# A target band gap among crystals of space group R-3m

Among 11 crystals of space group R-3m, I looked for one with a band gap of 2.09 eV, give or take 0.09 eV. Each candidate was calculated separately with HSEsol in VASP 6.6.1. The structures themselves come from an earlier relaxation with PBE, not with the method used here.

The table lists the mean atomic mass of each candidate, which was known beforehand:

| candidate | mean atomic mass (u) |
|---|---|
| Bi4Te3 | 174.10 |
| NaScF4 | 23.99 |
| Al4C3 | 20.57 |
| NaInO2 | 42.45 |
| NaYbTe2 | 112.81 |
| Sc4GaN5 | 31.96 |
| ScAlN2 | 24.99 |
| Sb3As | 110.05 |
| YAlN2 | 35.98 |
| ZnPbS2 | 84.17 |
| SnPbSe2 | 120.96 |

Earlier results for crystals of space group R-3m show that a higher mean atomic mass mostly goes with a smaller band gap, so that's a useful guide for picking the next candidate.

The first calculation is for NaScF4. It gives 8.53 eV.

Since the result is above the target, I picked a crystal with a higher mean atomic mass, Bi4Te3 with 174.10 u, and got 0.00 eV.

Going by a straight line through the last two results, the target sits at roughly 137.32 u in mean atomic mass. Next is SnPbSe2 (120.96 u), the closest match left, at 0.29 eV.

That's below the target. Next is ZnPbS2, whose mean atomic mass is lower at 84.17 u, and it gives 0.68 eV.

Too low. Moving to a lower mean atomic mass, the next candidate is NaInO2 (42.45 u), which gives 2.09 eV.

This one meets the target of 2.09 eV, so the search ends here after five runs.